Task: which of 10 crystals of three elements has an effective electron mass of 0.433 mₑ, within 0.030 mₑ? We calculate the effective electron mass with r2SCAN in the unnamed plane-wave code, one candidate at a time. The table below shows the minimum direct gap for each candidate. These values come from earlier calculations.

| candidate | structure | minimum direct gap (eV) |
|---|---|---|
| Ge4Se7S | C2 | 2.316 |
| NaInTe2 | I4/mcm | 1.161 |
| MgCdO2 | I-42d | 1.673 |
| BiPSe4 | Cmcm | 0.599 |
| ZnSiP2 | I-42d | 1.555 |
| In5BN6 | P31m | 0.423 |
| HgPb2Cl6 | I4/mmm | 2.240 |
| GaInP2 | Pmn2_1 | 1.458 |
| Sc5InN6 | P2/m | 0.913 |
| Ga3In2N5 | R3m | 0.529 |

Among crystals of three elements, the effective electron mass is mostly larger where the minimum direct gap is larger. This is known from earlier results. We choose candidates with it in mind.

For GaInP2, the first candidate, the effective electron mass is 0.101 mₑ. The value is below the target. So the next crystal should have a larger minimum direct gap. HgPb2Cl6 has 2.240 eV, and it gives 0.432 mₑ. This is the crystal we were looking for.